At what pressure does SrBiSbO6 (P312) reach a lattice parameter a of 5.56 Å, within 0.01 Å? I worked it out with PBE+D3 calculations in CP2K 2026.2. The only settings I can do runs at are 0, 5, 10, 15 and 20 GPa.

I started at 20 GPa and got 5.43 Å. So far the value is too low. We know that pressure usually shortens the lattice parameters, so the next setting I tried was 15 GPa. It gave 5.45 Å.

That step went the right way but not far enough, so I went further, to 5 GPa. It gives 5.51 Å. From a linear estimate on the last two runs, the target should be at about -3.3 GPa. I went with 0 GPa, the nearest option, and it gives 5.55 Å. That meets the target within the tolerance, after four runs.